**Uniaxial stress of AlFe3O6 (R3) as a function of strain along [0001] under uniaxial stress**

For AlFe3O6 (R3), the strain along [0001] under uniaxial stress is to be found at which the uniaxial stress equals −1.91 GPa to within 0.40 GPa. The question is answered by calculations with PBE, using VASP. No settings other than -1.6, -0.8, +0.8 and +1.6 % were considered in the calculations.

The value obtained in the first run, at −1.6 %, is −3.73 GPa. The next run used −0.8 %, which gave −1.86 GPa. This setting was chosen on the side indicated by physics, since more stretching needs more tensile stress and the preceding value was too low.

This value lies within the tolerance, so the search was concluded after two runs. From an interpolation between the runs, exactly −1.91 GPa is expected at about −0.821 %.